The question is which of 12 crystals of three elements has a maximum zone-centre phonon frequency without LO shift of 212.1 cm⁻¹, within 20.0 cm⁻¹. The maximum zone-centre phonon frequency without LO shift is calculated with PET-OMat-S in UPET, one candidate at a time. Input data: the volume per atom of each candidate, from earlier calculations.

```
candidate,structure,volume per atom (Å³)
In6Sb5As,P-4m2,35.325
TiMnO4,Cmmm,10.211
AgAu2Pd,F-43m,17.282
CuSbS2,R-3m,19.017
Cd3Hg3P4,P-42m,25.316
Mn2CdSb,P-6m2,20.975
ZnTl2Br4,P2_1,36.613
ZrW2N3,Immm,10.925
Fe4Co5Ni,P4/mmm,11.345
K3NaH4,Pmmm,20.888
PdIr3Ge4,Pm,16.155
Al5Rh4Ir,P4/m,13.546
```

The choice of candidates relies on earlier results for crystals of three elements. There, the maximum zone-centre phonon frequency without LO shift mostly falls as the volume per atom rises. Those with a larger volume per atom mostly have a lower maximum zone-centre phonon frequency without LO shift. Run 1: Al5Rh4Ir. Result: 366.5 cm⁻¹. Too high. The next pick is CuSbS2, whose volume per atom is larger, at 19.017 Å³. It gives 244.8 cm⁻¹. By a straight line through the last two points, the target needs a volume per atom of about 20.487 Å³. Of the remaining crystals, K3NaH4 is closest with 20.888 Å³. It yields 814.4 cm⁻¹. Against expectation, K3NaH4 moved the result away from the target. The volume per atom does not explain everything. Since the value is too high, ZnTl2Br4 follows. Its volume per atom of 36.613 Å³ is larger. The calculation gives 206.3 cm⁻¹. Its value meets the target of 212.1 cm⁻¹ within the tolerance. The search stops with this crystal.